# Biaxial strain in the (010) plane required for a target density in Ca3MgF8 (Cmmm)

This entry documents a search for the biaxial strain in the (010) plane at which Ca3MgF8 (Cmmm) attains a density of 3.194 g/cm³ (tolerance 0.007 g/cm³), using PBE in VASP. Results exist for the settings -3, -2, -1 and 0 % only. Intermediate settings were not computed.

The search begins at 0 %, where the result is 3.142 g/cm³.

As stretching a crystal usually lowers its density, and the value obtained so far was too low, the search continued with −2 %. The result was 3.238 g/cm³.

A linear estimate from the last two results places the target near −1.1 %. The closest setting, −1 %, gives 3.190 g/cm³.

As the result falls within the tolerance, the search is complete.